Searching among films with (11-20) faces for a given surface energy

Among 11 films with (11-20) faces, which reaches a surface energy of 0.413 J/m² to within 0.100 J/m²? Quantum ESPRESSO calculations with LDA, one candidate at a time, will tell. Previous calculations provide the mean nearest-neighbour distance for each candidate, shown in the table.

| candidate | crystal structure | film | mean nearest-neighbour distance (Å) |
|---|---|---|---|
| CoPdO2(11-20) | R-3m | 5.6 Å | 1.8522 |
| Al3In2As3P2(11-20) | R3m | 4.0 Å | 2.3845 |
| AlGaO3(11-20) | R3c | 9.7 Å | 1.8425 |
| CdHgSeS(11-20) | R3m | 6.3 Å | 2.4931 |
| CaHfO2F2(11-20) | R3m | 3.7 Å | 2.0352 |
| Ti2CN(11-20) | R-3m | 7.5 Å | 2.0286 |
| HfMoCN(11-20) | P3m1 | 5.9 Å | 2.0552 |
| ZnSiAsP(11-20) | R3m | 3.8 Å | 2.2103 |
| MgHgSe2(11-20) | P3m1 | 6.4 Å | 2.5269 |
| WMoN2(11-20) | P6_3/mmc | 7.0 Å | 2.0900 |
| ScNbCo2Sb2(11-20) | R3m | 6.3 Å | 2.4539 |

Among films with (11-20) faces, a larger mean nearest-neighbour distance has mostly gone with a lower surface energy in earlier results, and the search uses this.

The first candidate is ScNbCo2Sb2(11-20), with a surface energy of 2.077 J/m².

The value exceeds the target, so the next candidate has a larger mean nearest-neighbour distance. MgHgSe2(11-20), at 2.5269 Å, gives 0.411 J/m².

That is the crystal sought. Search complete after two runs.